**LaNbO4 (C2/c): finding the pressure that gives the wanted Grüneisen parameter**

Which pressure brings the Grüneisen parameter of LaNbO4 (C2/c) to 1.29, give or take 0.03? The calculations below, done with PBEsol in VASP, settle it. As for the grid, it covers 0, 4, 8 and 12 GPa and nothing in between, since no other settings could be run.

I began at 0 GPa and got 1.71. With the first run at the end of the range already too high, the search could only move one way. Running 4 GPa gave 1.43. Continuing in the same direction to 8 GPa gives 1.28. Close enough: the result is within tolerance, and three runs were needed in total. Between the runs, an interpolation puts exactly 1.29 at roughly 7.73 GPa.